### How the biaxial strain in the (100) plane can be chosen to give Ba2ZrTiO6 (P4/mmm) a required density

This section shows how the biaxial strain in the (100) plane needed for a density of 6.067 g/cm³ in Ba2ZrTiO6 (P4/mmm) can be found by calculation. We accept a deviation of 0.006 g/cm³ and use rigid-ion Morse in LAMMPS 22 Jul 2025. The calculations can be carried out only at the following settings: -0.5, 0, +0.5 and +1 %.

To begin with, we try 0 %, and the result is 6.111 g/cm³. The value so far is too high. We know that stretching a crystal usually lowers its density, so the next setting to try is +0.5 %. It gives 6.070 g/cm³. The result meets the target of 6.067 g/cm³ within the tolerance, and no further runs are needed.